### Finding the biaxial strain in the (001) plane that gives AlGa2InO6 (Cm) the wanted mean nearest-neighbour distance

The question addressed here is at which biaxial strain in the (001) plane the mean nearest-neighbour distance of AlGa2InO6 (Cm) reaches 1.8782 Å, within 0.0007 Å, and calculations with MACE 0.3.16 at the MACE-MPA-0 level are used to answer it. Calculations are available only at -1.6, -0.8, 0, +0.8 and +1.6 %, so the answer has to be drawn from these settings.

The opening run is made at 0 % and returns 1.8718 Å. The result so far was too low, and since stretching a crystal usually moves its atoms apart, the next run used +0.8 %, which gave 1.8752 Å. Linear estimation from the two most recent results places the target near +1.51 %. The closest setting on offer is +1.6 %, where the result is 1.8787 Å. Since this meets the target of 1.8782 Å within the tolerance, the search ended here, having required three runs in all.